### Which biaxial strain in the (0001) plane brings Si2GeSn (P3m1) to the set maximum zone-centre phonon frequency without LO shift

For Si2GeSn (P3m1), the biaxial strain in the (0001) plane is varied until the maximum zone-centre phonon frequency without LO shift is 373 cm⁻¹ within 1 cm⁻¹. Each run is an r2SCAN calculation in GPAW. We can run at -3, -1.5, 0, +1.5 and +3 %, nothing in between.

Run one is at 0 % and gives 388 cm⁻¹. Too high. With one point the direction is unknown, so the next run is at -1.5 %, giving 396 cm⁻¹. The last two runs give a linear estimate of about +2.8 %. Nearest available: +3 %, with 373 cm⁻¹. Close enough to 373 cm⁻¹, and the search stops here.

Table of these runs, chronological:

| strain (%) | max. phonon at Γ, no LO shift (cm⁻¹) |
|---|---|
| 0 | 388 |
| -1.5 | 396 |
| 3 | 373 |